At what biaxial strain in the (0001) plane does the density of Ta2Nb3N5 (P-6m2) reach 10.79 g/cm³, to within 0.02 g/cm³? We answer this with calculations using PBEsol in VASP 6.6.1. The set of available settings is limited to -0.8, 0, +0.8 and +1.6 %.

Starting at 0 %, we obtain 11.08 g/cm³. Our value is too high. It is known that stretching a crystal usually lowers its density, so the search continues with +0.8 %. This gives 10.94 g/cm³. A linear estimate from the last two runs puts the target at about +1.66 %. The nearest setting we can use is +1.6 %, giving 10.79 g/cm³. This is within the tolerance, so the search stops here.

All of the runs mentioned in this section are set out in the table below, in order of when they were carried out.

| strain (%) | density (g/cm³) |
|---|---|
| 0 | 11.08 |
| 0.8 | 10.94 |
| 1.6 | 10.79 |